### Finding the isotropic strain at which KTaO3 (cubic perovskite) has the pressure we want

The goal is a pressure of -7 GPa for KTaO3 (cubic perovskite), within 1 GPa. We look for the isotropic strain that gives it. The runs use PBEsol in the unnamed code. Nothing between the listed points is computed. The available settings are +0.6, +1.2, +1.8, +2.4 and +3 %.

First try: +0.6 %. That gives -4 GPa. The value came out too high. What we know is that compressing the lattice raises the pressure. So +1.2 % is the sensible next step. It gives -7 GPa. This meets the target -7 GPa within the tolerance. No more runs are needed.